### Finding a crystal with a target longitudinal speed of sound among crystals that contain hafnium

Which of 11 crystals that contain hafnium has a longitudinal speed of sound of 5.785 km/s, within 0.200 km/s? We answer this by calculating the longitudinal speed of sound with MACE-MPA-0 in MACE 0.3.16, one candidate after the other.

Each candidate's mean atomic mass is known in advance. The values are:

| candidate | mean atomic mass (u) |
|---|---|
| HfRu2Ge (P4/mmm) | 113 |
| ZrHfTi4N6 (Cm) | 45 |
| Hf3NbO8 (C2/m) | 63 |
| Hf4Cr2BN (P-3m1) | 105 |
| Hf2TiNbO8 (P-1) | 52 |
| Hf6AlSiC4 (P-6m2) | 98 |
| Mg2ZrHf2TiO10 (Cm) | 44 |
| HfNbSi (Pnma) | 100 |
| HfSi4GeN8 (Pm) | 34 |
| HfCr3N4 (Pm-3m) | 49 |
| HfP2S6 (Fdd2) | 48 |

Earlier results for crystals that contain hafnium show that those with a higher mean atomic mass mostly have a lower longitudinal speed of sound. This guides which candidate to try next. We start with Hf2TiNbO8, which gives 6.566 km/s. That is too high, so the next candidate has a higher mean atomic mass: Hf3NbO8, with 63 u. It gives 6.226 km/s. The target lies below this result, so the search continues with Hf6AlSiC4, which has a higher mean atomic mass of 98 u. It yields 5.678 km/s. Its result is within the tolerance, so the search stops here with this crystal as the answer.